Calculations with PBEsol in GPAW 26.7.0 serve to determine the pressure at which ZnCdH2F2 (Cmmm) reaches a lattice parameter b of 7.21 Å, within 0.01 Å. The accessible settings are limited to 0, 5, 10 and 15 GPa, and no intermediate values can be run.

The first run, at 0 GPa, gives 7.30 Å. Because pressure usually shortens the lattice parameters, a value that is too high indicates which side to search next. The choice is 5 GPa, giving 7.26 Å. Next, a linear estimate through the last two runs gives about 11.2 GPa, so the run is made at 10 GPa, the nearest available. It gives 7.23 Å. From a linear estimate through the last two runs, the target lies near 13.3 GPa. The run at 15 GPa, the closest available, gives 7.20 Å. Here the result falls within the tolerance, which concludes the search.